Which of 10 films with (010) faces has an ionisation energy of 5.742 eV, within 0.090 eV? The ionisation energy is calculated for one candidate at a time with PBEsol in SIESTA 5.4.2. For each candidate, the band gap from earlier calculations is given in the table below.

| candidate | crystal structure | film | band gap (eV) |
|---|---|---|---|
| ZrO2(010) | Pnma | 4.0 Å | 4.74 |
| MgZn3O4(010) | Cm | 8.1 Å | 1.87 |
| Ga3InN4(010) | Cm | 4.9 Å | 0.92 |
| Zn2NCl(010) | Pna2_1 | 10.9 Å | 2.34 |
| HfPt2TeSe5(010) | Cm | 3.8 Å | 0.49 |
| Sc3AlN4(010) | P2_1/m | 7.7 Å | 0.43 |
| CaF2(010) | Pmc2_1 | 16.7 Å | 5.80 |
| ZrHfO4(010) | P2_1/m | 7.1 Å | 3.45 |
| SiSnSeO3(010) | – | 9 Å, Se at the surface | 0.67 |
| Ge5Te3S2(010) | Cm | 4.0 Å | 1.39 |

The choice of the next candidate follows a tendency seen in earlier results for films with (010) faces, where a larger band gap mostly goes with a higher ionisation energy. We start with Ge5Te3S2(010), which gives 4.938 eV. With the result below the target, we continue with Zn2NCl(010), whose band gap is larger at 2.34 eV. It gives 6.185 eV. The last two results define a straight line that reaches the target at a band gap of about 2.00 eV. The nearest candidate still available is MgZn3O4(010), with 1.87 eV, and its result is 5.669 eV. No further crystals need to be examined, since this one meets the target within the tolerance.